### Screening crystals of space group R-3m for a target density

Which of 12 crystals of space group R-3m has a density of 5.4 g/cm³, to within 0.1 g/cm³? To answer this, the density is calculated candidate by candidate with PBE+D3(BJ), using VASP. To guide the search, we use the mean atomic mass, which is known for each candidate and is shown below.

```
candidate   mean atomic mass (u)
BaZnF4                      46.5
Sb16Te3                    122.7
NiBr2                       72.8
NbO2                        41.6
Bi2TeO2                    115.5
In2Bi2Te3                  147.2
Bi2TeI                     168.1
K2SeBr3Cl3                  55.9
Ga2Te3                     104.4
Sb4Te5Se                   120.4
PbI2                       153.7
NiI2                       104.2
```

For crystals of space group R-3m, earlier results indicate that a higher mean atomic mass mostly comes with a higher density, so the next candidate is picked accordingly. As the first candidate we take Sb16Te3. Its density comes out at 6.7 g/cm³. This is too high, so the next candidate should have a lower mean atomic mass. We choose NiBr2, whose mean atomic mass is 72.8 u, and obtain 5.2 g/cm³. To raise the value toward the target, a crystal with a higher mean atomic mass is chosen next: NiI2, at 104.2 u, which gives 6.1 g/cm³. In total, three runs were carried out, and the search ends without locating the wanted crystal. From the trend in the results and the guiding rule, its mean atomic mass ought to lie between 72.8 u and 104.2 u, but the remaining candidates all fall outside this window. The nearest value found belongs to NiBr2 and amounts to 5.2 g/cm³.